## Screening crystals of space group I4/mmm for a given value of longitudinal speed of sound

The task is to find, among 10 crystals of space group I4/mmm, a crystal whose longitudinal speed of sound lies within 0.10 km/s of 5.05 km/s. Candidates are calculated one after the other with PBEsol in VASP. The following table lists the mean nearest-neighbour distance of each candidate, taken from earlier calculations.

```
candidate   mean nearest-neighbour distance (Å)
LiCu2P2                                  2.3652
ZrH2                                     2.0654
TiH2                                     1.8955
Zr2Pd                                    2.8707
Co2Ag                                    2.4432
SrNi2Ge2                                 2.5301
Ti2N2O                                   1.8803
HfH2                                     2.0281
SnPb4Se2S3                               2.9332
Pb5Se4S                                  3.0056
```

Since earlier results for crystals of space group I4/mmm show that those with a larger mean nearest-neighbour distance mostly have a lower longitudinal speed of sound, the mean nearest-neighbour distance of each candidate offered a guide to where its longitudinal speed of sound would lie. The search starts with Ti2N2O, which gives a longitudinal speed of sound of 8.46 km/s. This is above the target, and Zr2Pd is chosen next for its larger mean nearest-neighbour distance of 2.8707 Å. It yields 4.99 km/s. This crystal is the one that was looked for, and the search ends after two runs.